Among 11 crystals of space group Amm2, one with a mean nearest-neighbour distance within 0.020 Å of 2.128 Å is sought. Calculations with PBEsol in VASP 6.6.1 are run for one candidate at a time.

The mean atomic mass is already known for every candidate and is listed below.

| candidate | mean atomic mass (u) |
|---|---|
| Pd5PtSi3 | 90.2 |
| Ca2TiSnO6 | 34.3 |
| Zr2VW3Si3 | 96.6 |
| Ni2Pt4Ge3 | 124.0 |
| Ga4PN3 | 44.0 |
| Ag5AuSn2 | 121.7 |
| AlGa3SbAs3 | 72.8 |
| CuRuBC | 46.9 |
| ZrSnPb2O6 | 72.0 |
| Ta2Ru3MoSi3 | 93.9 |
| Al3GaAsP3 | 39.8 |

Earlier results for crystals of space group Amm2 show that those with a higher mean atomic mass mostly have a larger mean nearest-neighbour distance. This guides the choice of candidates.

A first calculation for AlGa3SbAs3 yields a mean nearest-neighbour distance of 2.475 Å.

With the result too high, Ca2TiSnO6 follows, having a lower mean atomic mass of 34.3 u. It gives 1.995 Å.

A straight line through the last two results puts the target at a mean atomic mass of about 45.0 u. Of the remaining candidates, Ga4PN3 comes nearest (44.0 u), and it gives 2.010 Å.

That is too low, so a crystal with a higher mean atomic mass comes next: CuRuBC, with 46.9 u. It gives 1.879 Å.

The result for CuRuBC moved away from the target, against the rule of thumb, so mean atomic mass is not all that counts. The search goes on. Since the value is below the target, a candidate with a higher mean atomic mass is chosen: ZrSnPb2O6, at 72.0 u. Its result is 2.137 Å.

This crystal is the one that was looked for, found after five runs.